This search looks for the pressure that brings the lattice parameter b of ZrMoSiGe (Pmmm) to 3.9776 Å within 0.0030 Å. All runs use r2SCAN in VASP. Runs are possible only at the following settings: 0, 3, 6 and 12 GPa.

The first run, at 0 GPa, gives 4.0000 Å. So far the result is too high. It is known that pressure usually shortens the lattice parameters. Following this, the search moves to 6 GPa and obtains 3.9718 Å. The target lies between the results at 0 GPa and 6 GPa, so the next run is at 3 GPa, in between. It gives 3.9858 Å. The search ends without a setting that meets the tolerance. Results for the neighbouring settings 3 GPa and 6 GPa bracket 3.9776 Å, yet both miss it. Closest is 6 GPa, with 3.9718 Å, and linear interpolation places the target near 4.8 GPa.